Target: a Fermi velocity of 1.768 ×10⁵ m/s (tolerance 0.006 ×10⁵ m/s) for Cr2GaCo (Heusler), to be reached by adjusting the pressure. Method RPBE, code VASP. The choice of setting is restricted to 0, 1.5, 3, 4.5 and 6 GPa.

The search begins at 3 GPa, which gives 1.801 ×10⁵ m/s. Since one run cannot show the direction, and the value is above the target, the next run is at 6 GPa. It yields 1.856 ×10⁵ m/s. The last two results, joined by a straight line, reach the target at about 1.2 GPa. At 1.5 GPa, the nearest available setting, the result is 1.772 ×10⁵ m/s. This matches the target within tolerance. Three runs in total.